The question for this entry: which of 10 crystals of space group P6_3/mmc has a maximum zone-centre phonon frequency without LO shift of 1020.5 cm⁻¹, within 30.0 cm⁻¹? We calculate the maximum zone-centre phonon frequency without LO shift with optB88-vdW in CP2K, one candidate at a time.

For every candidate we already know the mean atomic mass. It is listed below.

```
candidate,mean atomic mass (u)
MoSe2,84.63
TaS2,81.69
Ge,72.63
BN,12.41
K3Sb,59.76
WTe2,146.35
BP,20.89
ReTe2,147.14
WSe2,113.93
BaAgBi,151.39
```

A useful guide for crystals of space group P6_3/mmc: in earlier results, a higher mean atomic mass mostly came with a lower maximum zone-centre phonon frequency without LO shift. We choose candidates with this in mind.

For MoSe2, the first candidate, the maximum zone-centre phonon frequency without LO shift is 334.8 cm⁻¹.

The result is below the target. We move to a lower mean atomic mass and pick BN (12.41 u), which gives 1352.8 cm⁻¹.

A straight line through the last two results puts the target at a mean atomic mass of about 35.98 u. Of the candidates left, BP comes nearest (20.89 u), and it gives 964.6 cm⁻¹.

End of search, three runs in total. To reach 1020.5 cm⁻¹, the crystal would need a mean atomic mass between 12.41 u and 20.89 u, as both the results and the search rule indicate. None of the remaining untried candidates lies there. The closest value we obtained was 964.6 cm⁻¹, for BP.